One of 13 antimony-doped crystals is wanted with a change in volume per atom of 1.6 %, within 0.1 %. Candidates are calculated one at a time with r2SCAN, using the unnamed code. Previous calculations supply the starting point here, namely the distance to the site's neighbours of each candidate:

| candidate | crystal structure | defect | mean distance to neighbours (Å) |
|---|---|---|---|
| Mg2Si | antifluorite | Sb-doped, cell of 48 atoms | 2.906 |
| Ca3GeO | Pm-3m | Sb-doped, cell of 40 atoms | 3.393 |
| MgSiO3 | R-3 | Sb-doped, cell of 40 atoms | 2.074 |
| Ge2Sn3 | Cm | Sb-doped, cell of 30 atoms | 3.163 |
| UOs2Si2 | I4/mmm | Sb-doped, cell of 40 atoms | 2.567 |
| Nb | bcc | Sb-doped, cell of 54 atoms | 2.921 |
| Pt | fcc | Sb-doped, cell of 27 atoms | 2.797 |
| SnPb4TeSe4 | Cm | Sb-doped, cell of 30 atoms | 2.976 |
| ThBi | Imma | Sb-doped, cell of 32 atoms | 3.498 |
| ZnSiP2 | I-42d | Sb-doped, cell of 32 atoms | 2.557 |
| LiInSe2 | I4_1/amd | Sb-doped, cell of 32 atoms | 2.976 |
| VMoN2 | P-6m2 | Sb-doped, cell of 36 atoms | 2.258 |
| TaSi4C5 | P3m1 | Sb-doped, cell of 40 atoms | 2.145 |

In earlier calculations on antimony-doped crystals, a larger distance to the site's neighbours has mostly been accompanied by a smaller change in volume per atom, which gives the search a sensible direction.

The calculation begins with Sb-doped VMoN2 and returns 3.5 %.

That is too high, so the next candidate should have a larger distance to the site's neighbours: Sb-doped Pt, with 2.797 Å. It gives 1.1 %.

Drawing a straight line through the two latest results suggests a distance to the site's neighbours of roughly 2.685 Å. The nearest remaining candidate is Sb-doped UOs2Si2, at 2.567 Å, which yields 1.6 %.

The result sits close enough to the target to settle the matter, and the search ends with this crystal after three runs.